Using LDA in VASP, the ionisation energy is calculated candidate by candidate until one of the 14 films with (101) faces comes within 0.200 eV of 5.013 eV.

For each candidate, the band gap is already known from earlier calculations:

| candidate | crystal structure | film | band gap (eV) |
|---|---|---|---|
| C(101) | I4/mmm | 8.6 Å, H-capped | 2.226 |
| Ge(101) | I4/mmm | 10.3 Å, H-capped | 0.460 |
| Bi2SeO2(101) | I4/mmm | 11.0 Å | 1.322 |
| InTlTe2(101) | I4/mcm | 8.1 Å | 0.701 |
| InTlSe2(101) | I4/mcm | 5.1 Å | 1.590 |
| SiO2(101) | P4_12_12 | 8.0 Å | 5.368 |
| Ge3S2O4(101) | – | 7 Å, S at the surface | 1.089 |
| TlSe(101) | I4/mcm | 7.8 Å | 0.491 |
| Zn2GeS4(101) | I-42m | 14.0 Å | 2.413 |
| YClO(101) | P4/nmm | 13.2 Å | 4.168 |
| Mg4SiGe(101) | P4/mmm | 10.9 Å | 0.403 |
| TiBrCl(101) | P4/nmm | 10.8 Å | 0.264 |
| Ge3Se2O4(101) | – | 7 Å, Se at the surface | 0.602 |
| GeO2(101) | – | 7 Å, O at the surface | 1.185 |

Among films with (101) faces, a larger band gap has mostly gone with a higher ionisation energy in earlier results, and the search uses this as a guide.

The first candidate is Zn2GeS4(101), and its ionisation energy comes out as 6.385 eV. Too high. The search turns to Ge3S2O4(101), whose band gap of 1.089 eV is smaller, and finds 6.403 eV. The result for Ge3S2O4(101) moved away from the target, against the rule of thumb, so band gap is not all that counts. The search goes on. With the result too high, Mg4SiGe(101) follows, having a smaller band gap of 0.403 eV. It gives 3.479 eV. The last two results, joined by a straight line, point to a band gap near 0.763 eV. Next is InTlTe2(101), whose band gap of 0.701 eV is the closest remaining. The result is 4.901 eV. With this result, the search has found its crystal.